At which pressure does the volume per atom of LiLaMo2O8 (I-4) reach 12.422 Å³? We allow a tolerance of 0.060 Å³ and find the answer with PBE calculations in SIESTA 5.4.2. Only the following settings are open to us for calculations: 0, 2, 4 and 8 GPa. Any answer must come from one of these.

Our first calculation is at 2 GPa, and the result is 13.319 Å³.

Let us use what we know from physics. The current value is too high, and pressure lowers the volume per atom. That points us toward 8 GPa, and the calculation gives 12.419 Å³.

That result lies within the tolerance, and we can stop here. The search took two runs.

To hit 12.422 Å³ exactly, we would need a setting of about 7.98 GPa, as an interpolation between the runs shows.